Among 17 crystals that contain gallium, we look for one that reaches an elastic constant C44 of 28.71 GPa, within 3.00 GPa, calculating each candidate with PET-OMat-S in UPET. We know the formation energy of each candidate from earlier calculations, and the table shows these values.

```
candidate	formation energy (eV/atom)
MnGa2Fe (P4/mmm)	-0.0977
Mn6GaSn (P-6m2)	0.0537
Sc3Al3Ga2Ru (P-62m)	-0.6490
Al2Ga3InP6 (P-4m2)	-0.4460
YGaN2 (P-6m2)	-0.7698
Cr3GaN (Pm-3m)	-0.2689
GaAlN2 (R-3m)	-0.6375
HfGa4 (Im-3m)	0.0974
Mn3Ga2Co6Sb (P-3m1)	-0.2019
VGaSb (P3_112)	-0.0021
Ta6GaPb (Pm-3)	0.1215
MnGaNiPt (F-43m)	-0.3941
BaGa3Cu (I4mm)	-0.3473
Mn5Ga3 (P6_3/mcm)	-0.0286
AlGa2PN2 (P3m1)	-0.3982
Ga2TlP3 (I-4m2)	-0.1830
AlGaNi2 (Heusler)	-0.5066
```

Earlier results for crystals that contain gallium show that those with a higher formation energy mostly have a lower elastic constant C44, and this guides the choice of the next candidate. For GaAlN2, the first candidate, the calculated elastic constant C44 is 127.09 GPa. A higher formation energy should bring the value down, so we try Ta6GaPb (0.1215 eV/atom) and find 29.09 GPa. The crystal thus fulfils the condition, and the search ends after two runs.